**Finding the biaxial strain in the (0001) plane that gives Ag2PbAsI (P3m1) the wanted minimum direct gap**

The aim was to find the biaxial strain in the (0001) plane at which Ag2PbAsI (P3m1) has a minimum direct gap of 0.62 eV, to within 0.01 eV, using PBEsol calculations in VASP 6.6.1. The available runs are restricted to -1.5, -0.75, 0, +0.75 and +1.5 %, and intermediate settings were not computed.

At 0 %, the starting point, the result is 0.55 eV. This is too low, and since one run does not show which way to go, we made a second run at +0.75 %, which gives 0.52 eV. By a linear estimate from the last two results the target lies near -1.75 %, so the next run was at -1.5 %, the closest available, giving 0.63 eV. With this the target of 0.62 eV is met within the tolerance, and the search is complete.